The biaxial strain in the (001) plane is sought at which Zr3HfO8 (P-4m2) has a minimum direct gap of 4.142 eV within 0.010 eV. Each run is a PBEsol calculation in Quantum ESPRESSO. Runs can be performed at -2.4, -1.6, -0.8 and 0 % and at no other setting.

Starting at -2.4 % gives 4.293 eV.
With the first run at an extreme setting giving too high a value, the search can continue on one side only. It continues with -1.6 %, which gives 4.234 eV.
A linear estimate from the last two runs puts the target near -0.35 %. The closest setting available is 0 %, which gives 4.118 eV.
With the target between the results at -1.6 % and 0 %, the next run at -0.8 % gives 4.176 eV.
The search ends without a match. Settings -0.8 % and 0 % are neighbours whose results bracket 4.142 eV, yet both fall outside the tolerance. Closest is 0 %, at 4.118 eV, and a straight line between the two results meets the target near -0.33 %.

The table lists every run above in the order in which it was made.

```
strain (%)  minimum direct gap (eV)
-2.4                          4.293
-1.6                          4.234
0                             4.118
-0.8                          4.176
```